## The biaxial strain in the (110) plane needed for a chosen mean nearest-neighbour distance in ZnSiAs2 (I-42d)

For ZnSiAs2 (I-42d), which biaxial strain in the (110) plane brings the mean nearest-neighbour distance to 2.3516 Å, within 0.0030 Å? We calculate it with PBEsol, using GPAW. The settings we can actually compute are -3.6, -2.4, -1.2 and 0 %, and no others.

We start at 0 % and get 2.3877 Å. So far the result is too high. The physics helps here: stretching a crystal usually moves its atoms apart. Following that, we run −1.2 % and obtain 2.3695 Å. Fit a straight line to the last two results and the target lands at roughly −2.4 %. At −2.4 %, the nearest setting, we get 2.3527 Å. That is within the tolerance, so the search stops here.